**Tuning the lattice parameter c of SiC (wurtzite) by means of the share of Si replaced by Sn**

For SiC (wurtzite), we look for the share of Si replaced by Sn giving a lattice parameter c of 5.10 Å, accepting results within 0.04 Å. The calculations use MACE-MPA-0 in MACE. The workflow supports runs at the following settings only: 0, 16.7, 66.7, 83.3 and 100 %.

At 66.7 %, the initial run yields 5.61 Å. Since the value is too high and one run gives no sense of direction, 83.3 % is tried next. The result is 5.78 Å. Drawing a straight line through the two most recent points suggests about 17 %. The closest setting that can be used is 16.7 %, yielding 5.21 Å. A straight line through the last two runs reaches the target at about 4 %. The nearest available setting is 0 %, which gives 5.08 Å. This lies within the tolerance, so the search ends.